### Data on Zn6Al3GaO12 (Cm): strain along [001] under uniaxial stress and the resulting mean nearest-neighbour distance

At which strain along [001] under uniaxial stress does the mean nearest-neighbour distance of Zn6Al3GaO12 (Cm) come to 1.9499 Å, within 0.0002 Å? Calculations with PBE in the unnamed plane-wave code are used to answer this. Calculations are available only at the following settings: -2, -1, 0, +1 and +2 %.

The first setting tried is 0 %, and the value there is 1.9490 Å. Because stretching a crystal usually moves its atoms apart, a value that is too low points the search towards +1 %, where the result is 1.9498 Å. This is within the tolerance, and the search ends after two runs.